At which pressure does the density of SnSiO4 (P2) reach 4.572 g/cm³, within 0.060 g/cm³? PBEsol calculations in Quantum ESPRESSO answer this. The available settings are 0, 1.5, 3, 4.5 and 6 GPa, and no others.

Starting point: 6 GPa, giving 5.324 g/cm³.

The value so far is too high. Since pressure raises the density, the next setting is 3 GPa, which gives 4.530 g/cm³.

The result is close enough to 4.572 g/cm³, and the search ends here.